We seek the biaxial strain in the (0001) plane at which Ba2LaTaO6 (R-3) attains a minimum direct gap of 3.810 eV to within 0.004 eV, determining it through PBEsol calculations in VASP. It should be kept in mind that the available settings are limited to -2, -1, 0, +1 and +2 %.

At 0 %, the initial calculation yields 3.779 eV. The first value undershoots, and to learn which way to proceed a run at −1 % is added, which gives 3.801 eV. Continuing in the same direction, the next run at −2 % returns 3.811 eV. As this result falls within the tolerance around the target of 3.810 eV, the search stopped at this point. Between the calculated settings, exactly 3.810 eV would correspond to roughly −1.90 %.